# Searching crystals of space group Cm that contain nitrogen for a target Young's modulus

To determine which of 12 crystals of space group Cm that contain nitrogen has a Young's modulus of 166.7 GPa (tolerance 10.0 GPa), successive PET-MAD-S 1.6 calculations were performed in UPET, one candidate at a time.

The volume per atom of each candidate, as obtained in earlier calculations, appears in the table below.

```
candidate   volume per atom (Å³)
Ga3AsPN                     17.6
TiRuCN                      10.0
HfTi5C3N3                   10.2
Al2GaAsN2                   13.8
Ga6PN5                      12.6
ScGaIn4N6                   14.6
In8AsN7                     16.8
HfTi5CN5                    10.1
Ta5NbN6                     11.5
HfMo2N3                     10.7
YAl3Ga2N6                   11.9
ScGa2In3N6                  13.9
```

The selection relied on a trend seen in earlier results for crystals of space group Cm that contain nitrogen, in which a larger volume per atom usually accompanies a lower Young's modulus. The initial candidate was HfTi5CN5, whose Young's modulus came out at 389.9 GPa. Since the value was too high, ScGaIn4N6 was calculated next, its volume per atom of 14.6 Å³ being larger. The result was 155.3 GPa. Linear estimation from the two most recent results points to a volume per atom of about 14.4 Å³. Among the remaining crystals, ScGa2In3N6, with 13.9 Å³, is closest and gave 171.2 GPa. This crystal thus satisfies the target of 166.7 GPa and concludes the search.